**Dependence of the lattice parameter a of HfTa2NbN4 (Cmmm) on pressure**

We searched for the pressure at which the lattice parameter a of HfTa2NbN4 (Cmmm) equals 6.246 Å to within 0.002 Å. All runs used PBE as implemented in VASP. The calculations are limited to 0, 1.5, 3, 4.5 and 6 GPa.

The first run, at 1.5 GPa, gave 6.274 Å. So far the result is too high. It is known that pressure usually shortens the lattice parameters. The search therefore moves to 4.5 GPa. There the value is 6.254 Å. From the last two runs, a linear estimate puts the target at about 5.7 GPa. The run at the nearest setting, 6 GPa, yielded 6.245 Å. This meets the tolerance. In total, the search required three runs.

The following table summarizes every run in the sequence in which it was carried out.

\begin{tabular}{lr}
\hline
pressure (GPa) & a (Å) \\
\hline
1.5 & 6.274 \\
4.5 & 6.254 \\
6 & 6.245 \\
\hline
\end{tabular}